Using PBEsol in Quantum ESPRESSO, runs at several settings of share of Ta replaced by Nb are made until the formation energy of TiTaC2 (P2/m) lies within 0.0020 eV/atom of -0.8496 eV/atom. Runs can be done only at 0, 33.3, 66.7 and 100 %.

Starting at 0 %, the result is -0.8646 eV/atom.

Result of the first run: too low, at an extreme setting. That leaves the settings on one side only. Next: 66.7 %, which gives -0.8312 eV/atom.

Drawing a straight line through the last two results puts the target at about 30 %, so 33.3 % is run next and gives -0.8494 eV/atom.

This is within the tolerance, so the search ends here.

All runs described above are listed below in the order in which they were made.

| share replaced (%) | formation energy (eV/atom) |
|---|---|
| 0 | -0.8646 |
| 66.7 | -0.8312 |
| 33.3 | -0.8494 |